Finding the pressure at which AlGa2BN4 (Cm) reaches a target band gap

Which pressure gives AlGa2BN4 (Cm) a band gap of 1.947 eV? We accept results within 0.007 eV. The calculations use SIESTA with vdW-DF-cx. The atomic positions and cells had been relaxed with rVV10 before these runs. The available settings are 0, 1.5, 3, 4.5 and 6 GPa. Runs at any other setting are not possible.

We begin with 0 GPa and obtain 2.034 eV.
We started at an extreme setting. The value there is too high. This leaves settings on one side only. Next comes 1.5 GPa, with a result of 2.009 eV.
The step helped, but too little. A run further on, at 3 GPa, gives 1.984 eV.
We moved the right way but not far enough. At 6 GPa we get 1.898 eV.
By a straight line through the last two runs, the target lies near 4.3 GPa. The nearest setting is 4.5 GPa. It yields 1.943 eV.
The result lies within the tolerance of the target value. We stop.